The aim is to find the share of Pt replaced by Pd that gives CoNiPt2 (Cmmm) a transverse speed of sound of 2.55 km/s, within 0.01 km/s. This is worked out with a series of calculations using PET-OMat-S in UPET 0.3.1. Only 25, 50, 75 and 100 % are available as settings for the runs.

The first run, at 75 %, gives 2.61 km/s. That is too high, and a single run does not show which way to go, so the next run is at 50 %. It gives 2.55 km/s. With this result inside the tolerance, the search is complete after two runs.